Finding a crystal with a given bulk modulus among crystals that contain cadmium

This section identifies which of 13 crystals that contain cadmium has a bulk modulus of 49.96 GPa, within 1.00 GPa. We calculated candidates one by one with Stillinger-Weber in LAMMPS. We list below the volume per atom of each candidate. The values come from earlier calculations.

| candidate | volume per atom (Å³) |
|---|---|
| Cd6Te2Se3S (Cm) | 29.1 |
| Zn5CdSe4S2 (R3) | 22.6 |
| Zn3Cd3SeS5 (P3m1) | 22.7 |
| ZnCd2Hg3Te3Se3 (Cm) | 29.8 |
| Zn5CdSe6 (P3m1) | 23.5 |
| Cd2Hg6Se3S5 (P3m1) | 26.1 |
| Cd4HgSe5 (P6_3mc) | 27.8 |
| HgCdSe2 (Cm) | 27.9 |
| CdHg4Te4Se (I-4) | 32.6 |
| Zn6Cd2Se3S5 (P3m1) | 22.0 |
| ZnCd4HgSe5S (P1) | 26.4 |
| Zn2Cd4TeS5 (C2) | 24.5 |
| Zn2Cd4Te3Se3 (Cm) | 28.9 |

We guided the choice by a trend seen in earlier results for crystals that contain cadmium. Those with a larger volume per atom mostly show a lower bulk modulus.

For Zn3Cd3SeS5, the first candidate, the bulk modulus is 75.19 GPa. The value is too high. The next candidate, ZnCd2Hg3Te3Se3, has a larger volume per atom of 29.8 Å³ and gives 50.26 GPa. This crystal meets the target of 49.96 GPa, and the search ends.